The aim here is to find the pressure at which FeCo6Pt7 (P4/mmm) has a volume per atom of 13.49 Å³, to within 0.05 Å³. The runs were done with PET-OMat-S in UPET 0.3.1. Bear in mind that we can only look at 0, 2.5, 5 and 10 GPa, since those are the settings for which runs can be done here.

At 2.5 GPa, the starting point, the result is 13.29 Å³.

The value so far is too low. Since pressure lowers the volume per atom, the next setting to try is 0 GPa, which gives 13.52 Å³.

The search is finished: the result lies within the tolerance, reached in two runs.

An interpolation between the runs puts the point where the value equals 13.49 Å³ at about 0.33 GPa.